### Finding the biaxial strain in the (110) plane that gives HfW (CsCl type) a target density

This work finds, by PBEsol calculations with CP2K 2026.2, the biaxial strain in the (110) plane for which the density of HfW (CsCl type) equals 16.63 g/cm³ to within 0.02 g/cm³. We considered exclusively the values 0, +0.8, +1.6 and +2.4 %.

Starting from +1.6 %, the result is 16.52 g/cm³. Because stretching a crystal usually lowers its density, a result that is too low points to 0 % as the next setting. This run gives 16.77 g/cm³. The linear estimate from the last two runs is about +0.90 %. At +0.8 %, nearest to it, the result is 16.63 g/cm³. The result agrees with the target of 16.63 g/cm³ within the tolerance, and the search is complete.

The complete sequence of calculations is summarized in the following table, in order of execution.

```
strain (%),density (g/cm³)
1.6,16.52
0,16.77
0.8,16.63
```